We determine the pressure at which ScInCdO4 (R3m) has a lattice parameter a of 3.46 Å. The tolerance is 0.01 Å. Calculations use SevenNet-0 as implemented in SevenNet. Calculations are available only at 0, 2.5, 5, 7.5 and 10 GPa.

We begin with 0 GPa, which gives 3.50 Å. The result to date is too high. The next step follows from the fact that pressure usually shortens the lattice parameters. Setting 5 GPa gives 3.46 Å. This agrees with the target within the tolerance, and the search ends.